We look for a crystal among 9 crystals that contain cadmium with an effective hole mass of 0.23 mₑ, to within 0.01 mₑ. Each candidate is calculated separately, using HSE06 in VASP 6.6.1. The geometries used here come from an earlier relaxation with PBEsol. For each candidate, the band gap is already available from earlier calculations. The values are as follows.

| candidate | structure | band gap (eV) |
|---|---|---|
| Mg2ZnCdTe4 | Cm | 2.353 |
| ZnCd3Te4 | P-43m | 1.743 |
| TiCdN2 | I-42d | 2.810 |
| MgZnCd2Te4 | Cm | 2.014 |
| Cd4Te2SeS | Cm | 1.381 |
| ZnCd3Se4 | P-43m | 1.734 |
| ZnCd3Te4 | Cm | 1.702 |
| ZnCd3S4 | P-43m | 2.420 |
| Zn3CdSe2S2 | Cmm2 | 2.436 |

To choose the next candidate, the workflow relies on earlier results for crystals that contain cadmium: in these, a larger band gap mostly comes with a larger effective hole mass.

First up is Mg2ZnCdTe4, with a result of 0.40 mₑ. Since the value is too high, we pick MgZnCd2Te4, whose band gap is smaller at 2.014 eV. The calculation gives 0.30 mₑ. The linear estimate from the last two results is a band gap of about 1.777 eV. We take ZnCd3Te4 (P-43m), the nearest candidate left with 1.743 eV, and obtain 0.23 mₑ. This is the crystal the search was looking for.